### Density of HfSeS (P3m1) as a function of biaxial strain in the (0001) plane

Below, the biaxial strain in the (0001) plane is varied for HfSeS (P3m1) until its density lies within 0.01 g/cm³ of 6.82 g/cm³. The calculations were done in CP2K with rev-vdW-DF2. Keep in mind that runs exist for -0.5, 0, +0.5 and +1 % only.

We start at 0 %, which gives 6.92 g/cm³. Given that the value is too high and that stretching a crystal usually lowers its density, the appropriate next setting is +1 %. It yields 6.82 g/cm³. The result lies within the tolerance, and no further runs are needed.